The aim is to find the share of P replaced by Sb that brings the mean nearest-neighbour distance of GaB3P4 (P-43m) to 2.344 Å, within 0.020 Å. This is done by a sequence of calculations with PBEsol in VASP 6.6.1. The settings open to calculation are restricted to 0, 25, 50, 75 and 100 %.

At 25 %, the first run yields 2.085 Å.

The result lies below the target, and one run does not indicate the direction of change. A second run is therefore made at 0 %, giving 2.041 Å.

The value moved away from the target. A run on the other side, at 50 %, follows and yields 2.132 Å.

Although the value moved towards the target, it did not reach it. The setting is therefore taken further, to 75 %, which gives 2.176 Å.

The last step went in the right direction but not far enough, so the next run is made at 100 %. It gives 2.344 Å.

Since this falls within the tolerance, the search is complete, five runs having been made.